**W2C (Pbcn): adjusting pressure to reach a wanted density**

We want to find the pressure at which W2C (Pbcn) has a density of 17.45 g/cm³, within 0.03 g/cm³. The runs are done with PBEsol, using the unnamed code. We should keep in mind that runs can only be made at the following settings: -2, -1, 0, 0.3, 0.7, 1.5, 3, 5, 7.5 and 10 GPa.

We begin at -2 GPa and obtain 16.99 g/cm³. The value so far is too low. Since pressure raises the density, the next setting should lie on the side this indicates, and so we take 0 GPa, which gives 17.09 g/cm³.

A straight line through the last two runs reaches the target at about 7.20 GPa. The nearest available setting is 7.5 GPa, and it gives 17.44 g/cm³. This result is within the tolerance, so the search is finished.